**A crystal with a target longitudinal speed of sound among crystals of space group R-3m**

A longitudinal speed of sound of 2.96 km/s, within 0.20 km/s, is the target. The 12 candidates are crystals of space group R-3m, and each is calculated individually with PET-OMat-S in UPET.

Earlier calculations give the volume per atom of every candidate. These values are collected in the table below.

```
candidate   volume per atom (Å³)
Ti3Co4Rh                  12.787
AlRh                      14.242
Co2Ni3Si10                13.011
Zr3Hf3N8                  13.485
NaSbTe2                   32.419
TaMo3N4                   10.373
TiAlC2                    10.015
Y2ScInN4                  13.480
Ti7CN6                     9.702
NiCuTe2                   19.602
Zr5SiN8                   12.859
SrCa                      48.347
```

Earlier results for crystals of space group R-3m show that those with a larger volume per atom mostly have a lower longitudinal speed of sound. This guides the choice of candidates.

The first calculation is for NiCuTe2. It yields a longitudinal speed of sound of 3.75 km/s.

Since the result is too high, NaSbTe2 is chosen next for its larger volume per atom of 32.419 Å³. It yields 3.09 km/s.

NaSbTe2 meets the target of 2.96 km/s with 3.09 km/s. The search ends after two runs.